Screening of crystals of the Cu3Au type for a chosen elastic constant C12

Using VASP with PBEsol, elastic constant C12 is calculated candidate by candidate to find which of 13 crystals of the Cu3Au type reaches 129 GPa within 7 GPa. For each candidate, the volume per atom from earlier calculations is shown below.

\begin{tabular}{lr}
\hline
candidate & volume per atom (Å³) \\
\hline
Zn3Ni & 12.470 \\
TaHg3 & 19.419 \\
Mg3Al & 20.627 \\
MgAg3 & 16.979 \\
Ti3Au & 16.197 \\
VAu3 & 16.573 \\
AgPt3 & 15.261 \\
LiIn3 & 22.463 \\
CdPt3 & 15.774 \\
Mg3Sn & 21.953 \\
TiNi3 & 11.260 \\
ZnFe3 & 11.485 \\
ZnNi3 & 10.929 \\
\hline
\end{tabular}

For crystals of the Cu3Au type, earlier results show that a larger volume per atom mostly goes with a lower elastic constant C12. This trend guides the choice of the next candidate.

First in line is TaHg3, with an elastic constant C12 of 111 GPa. A smaller volume per atom is needed, and MgAg3 (16.979 Å³) is calculated next, returning 84 GPa. The result for MgAg3 moved away from the target, against the rule of thumb, so volume per atom is not the only factor. The search continues. Since the value is too low, AgPt3 is tried next, having a smaller volume per atom of 15.261 Å³. It yields 209 GPa. Linear estimation from the latest pair suggests a volume per atom near 16.361 Å³, so Ti3Au (16.197 Å³) is next, yielding 131 GPa. Since this agrees with the target of 129 GPa, the search ends with this crystal.